Runs with PBEsol in VASP search for the shear strain between [110] and [001] that brings the minimum direct gap of BaSrZr2O6 (Fm-3m) to 3.11 eV, within 0.01 eV. At 0, +1.12, +2.25 and +3.38 % a run is possible, and at no other setting.

The first run, at 0 %, gives 3.21 eV. Already at an end of the range, the first run gave a value that is too high. That leaves settings on one side only. Next is +1.12 %, which gives 3.16 eV. Drawing a straight line through the last two results puts the target at about +2.2 %. The run at +2.25 %, the nearest setting, gives 3.11 eV. Here the search ends, since the result is within the tolerance.